At which pressure does the mean nearest-neighbour distance of MgO (rock salt) reach 2.098 Å, within 0.002 Å? Calculations with rigid-ion Morse in LAMMPS answer this. Calculations can be run at 0, 3, 6 and 12 GPa only.

A first run at 3 GPa yields 2.108 Å. The value so far is too high. Since pressure usually brings the atoms closer together, the next run uses 12 GPa, which gives 2.077 Å.

By a straight line through the last two runs, the target lies near 5.9 GPa. At 6 GPa, the nearest available setting, the result is 2.097 Å. This is within the tolerance. The search is complete after three runs.